### Setting the in-plane stress of YScGaAu (P-43m) by biaxial strain in the (001) plane

We need the biaxial strain in the (001) plane that brings the in-plane stress of YScGaAu (P-43m) to 1.208 GPa, within 0.100 GPa. Runs are made with PBEsol in VASP 6.6.1. The run grid is fixed at -1.6, -0.8, +0.8 and +1.6 %. Points between these settings cannot be run.

The first run is at +0.8 %. It gives 0.367 GPa. It is known that more stretching needs more tensile stress. The value is too low, so +1.6 % is the next setting. It gives 1.190 GPa. This falls within the tolerance, and the search is done.